Among 12 crystals with the rock-salt structure, we look for one whose minimum direct gap is 2.23 eV, give or take 0.20 eV, using r2SCAN in GPAW 26.7.0 to calculate one candidate after another. The atomic positions and cell shapes were taken from PBEsol relaxations done beforehand. What is known in advance is the mean atomic mass of each candidate, given in the following table.

| candidate | mean atomic mass (u) |
|---|---|
| PbS | 120 |
| LuN | 94 |
| RbF | 52 |
| PbTe | 167 |
| ZnO | 41 |
| TlF | 112 |
| RbH | 43 |
| MgSe | 52 |
| CaS | 36 |
| RbBr | 83 |
| AgCl | 72 |
| NaH | 12 |

Earlier results for crystals with the rock-salt structure show that those with a higher mean atomic mass mostly have a smaller minimum direct gap. This guides the choice of the next candidate. We begin with PbTe. Its minimum direct gap comes out as 0.94 eV. The result is too low. Aiming higher, we pick a candidate with a lower mean atomic mass, namely PbS with 120 u, and obtain 0.51 eV. Contrary to the rule of thumb, PbS lands further from the target, a sign that mean atomic mass alone does not decide the outcome. We go on. Since the result is too low, the search turns to RbBr, whose mean atomic mass is lower at 83 u. Its result is 4.98 eV. The last two results, taken along a straight line, suggest a mean atomic mass of about 106 u. Among the remaining candidates, TlF with 112 u lies closest. Its result is 2.22 eV. That matches the target of 2.23 eV within the tolerance, so the search ends with this crystal.